For KGe3P3 (Pmc2_1), we search for the biaxial strain in the (001) plane that brings the minimum direct gap to 1.425 eV. A result within 0.020 eV counts as a match. The method is PBE, and the program is VASP 6.6.1. The crystal structures were relaxed with LDA before these calculations. The runs are limited to -1.2, 0, +1.2 and +2.4 %.

At +1.2 %, the first run gives 1.269 eV.

The result is too low. One run is not enough to show the direction. So we also run at 0 %, which gives 1.433 eV.

That is close enough to the target of 1.425 eV. The search stops here.